# Exercise: finding a target volume per atom among crystals that contain arsenic

The task is to find, among 11 crystals that contain arsenic, one with a volume per atom of 30.706 Å³ within 0.600 Å³. Candidates are calculated one after another using PBEsol in SIESTA. For every candidate, the mean atomic mass is already known and is given in the following table.

| candidate | mean atomic mass (u) |
|---|---|
| GaInSbAs (Cm) | 95.3 |
| Mg6As3P (R-3m) | 40.2 |
| B3AsN2 (I-4m2) | 22.6 |
| ZnGeAsN (P3m1) | 56.7 |
| Al2GaAs3 (Imm2) | 58.1 |
| Na6SbAsO8 (P23) | 28.9 |
| Ga3AlAs4 (P-43m) | 67.0 |
| Ba4Zn2Bi2AsP (Cm) | 120.4 |
| NaSn2As2 (R-3m) | 82.1 |
| Ba3AsN (Pm-3m) | 100.2 |
| CoAs6Te2 (P-62m) | 84.9 |

Previous work on crystals that contain arsenic shows that a higher mean atomic mass mostly comes with a larger volume per atom, which gives us a sensible order in which to try the candidates.

The first candidate is NaSn2As2, whose volume per atom comes out at 25.854 Å³. The result is below the target, so we move to a crystal with a higher mean atomic mass. We choose Ba3AsN (100.2 u), which gives 30.670 Å³. As this falls within the tolerance, the search ends with this crystal, after two runs in total.